Question: at what pressure does the volume per atom of FeCoNi6B4 (Amm2) reach 8.388 Å³, within 0.020 Å³? I answered this with r2SCAN calculations in VASP 6.6.1. The setting can only take the values 0, 4, 8 and 12 GPa.

I began at 0 GPa and got 8.650 Å³. The last value is too high, and pressure lowers the volume per atom. The next setting is therefore 8 GPa, with a result of 8.400 Å³. This meets the target within the tolerance. Total: two runs.